We look for the biaxial strain in the (001) plane that brings the density of AgO (P4_2/mmc) to 7.18 g/cm³, to within 0.01 g/cm³, with PET-OMAD-S calculations run in UPET 0.3.1. Runs can be done only at -1.6, -0.8, 0, +0.8 and +1.6 %.

Starting point: -0.8 %, giving 7.29 g/cm³. The current result is too high. Because stretching a crystal usually lowers its density, the step goes to +0.8 %. It gives 7.18 g/cm³. That meets the target 7.18 g/cm³ within the tolerance. Search complete after two runs.